Calculations with PET-MAD-S 1.6 in UPET 0.3.1 are used to find the strain along [11-20] under uniaxial stress that gives TaSi3C4 (P3m1) a volume per atom of 11.40 Å³, with a tolerance of 0.02 Å³. Runs are available at -3, -1.5, 0, +1.5 and +3 % and at no intermediate or further settings.

At 0 %, the first calculation gives 11.28 Å³.

The result so far is too low. Since stretching a crystal usually gives it more volume, the next run used +1.5 %, which gave 11.39 Å³. This is sufficiently close to the target of 11.40 Å³, so the search ends after two runs.